The task was to set the biaxial strain in the (001) plane so that TiO2 (rutile) had a band gap of 2.264 eV, within 0.005 eV. Calculations with r2SCAN in VASP answered it. We could run the calculations at 0, +1.2, +2.4 and +3.6 % and at no other settings.

A first run at 0 % came out at 2.215 eV. The first run sat at the edge of the available settings, and its value came out too low. That left one side to search. +2.4 % came next and gave 2.261 eV. The target was 2.264 eV, and this result fell within the tolerance. The search ended.